Which of 12 crystals that contain bismuth has a band gap of 0.20 eV, within 0.04 eV? Candidates are calculated one at a time with PBE+D3(BJ) in VASP 6.6.1. Earlier calculations provide the formation energy for all candidates, as listed below.

| candidate | formation energy (eV/atom) |
|---|---|
| BaBiS2F (P4/nmm) | -1.89 |
| BiP (WC type) | 0.23 |
| Bi2Sb2Se3S3 (R3m) | -0.35 |
| Bi5SbTe9 (Cm) | -0.21 |
| NaBiS2 (I4_1/amd) | -0.87 |
| Ga2Bi2Te3 (R-3m) | -0.14 |
| AuBiCl4 (C2/m) | -0.65 |
| BiSbBr2O2 (Imma) | -1.27 |
| AlPd3Bi2Br2 (I-4m2) | -0.46 |
| BiSb3Te6 (Pm) | -0.15 |
| Bi3Sb4AsTe6Se6 (Pm) | -0.23 |
| InBiPCl (R3m) | -0.37 |

Among crystals that contain bismuth, a higher formation energy has mostly gone together with a smaller band gap in earlier results, and the choice was made accordingly. The search begins with NaBiS2, which gives 0.83 eV. The value is above the target, and Bi3Sb4AsTe6Se6, with a higher formation energy of -0.23 eV/atom, is tried next. It gives 0.26 eV. From the last two results, a linear estimate gives roughly -0.16 eV/atom for the formation energy. The candidate left that comes nearest is BiSb3Te6 (-0.15 eV/atom). It gives 0.00 eV. The value is below the target, and Bi5SbTe9, with a lower formation energy of -0.21 eV/atom, is tried next. It gives 0.20 eV. With this result the search is complete: this crystal is the one required.